## Effect of share of Hf replaced by Sc on the entropy at 298 K of HfN (rock salt)

The question is which share of Hf replaced by Sc brings the entropy at 298 K of HfN (rock salt) to 15.5 J/(K·mol of atoms), within 0.3 J/(K·mol of atoms). It is answered with PET-OMAD-S in UPET. Values are available at 0, 25, 50, 75 and 100 %. Other settings have no entries.

The search begins at 0 %, with a result of 22.3 J/(K·mol of atoms). The first run used a setting at one end of the range. Its result was too high. Only settings on one side are left. The next run uses 25 % and gives 19.6 J/(K·mol of atoms). Still short of the target. We continue in the same direction to 50 %, which gives 17.4 J/(K·mol of atoms). A linear estimate places the target at about 72 %. So the next run is at 75 %, which gives 15.6 J/(K·mol of atoms). That is within the tolerance. In total the search took four runs.